The task is to find the biaxial strain in the (010) plane that gives Ti4V3MoN4 (Pmm2) a mean nearest-neighbour distance of 1.9747 Å within 0.0030 Å. Each run is a PET-MAD-S 1.6 calculation in UPET. Calculations can only be done at -3, -1.5, 0, +1.5 and +3 %.

Starting at 0 %, the result is 1.9865 Å. So far the value is too high. The next setting follows from the fact that stretching a crystal usually moves its atoms apart, which points to -3 %. Its result is 1.9554 Å. A straight line through the last two runs reaches the target at about -1.1 %. The nearest available setting is -1.5 %, which gives 1.9729 Å. The value is acceptably close to 1.9747 Å, so no further runs are needed.

Below is each run in turn, in the same order as in the text above.

| strain (%) | mean nearest-neighbour distance (Å) |
|---|---|
| 0 | 1.9865 |
| -3 | 1.9554 |
| -1.5 | 1.9729 |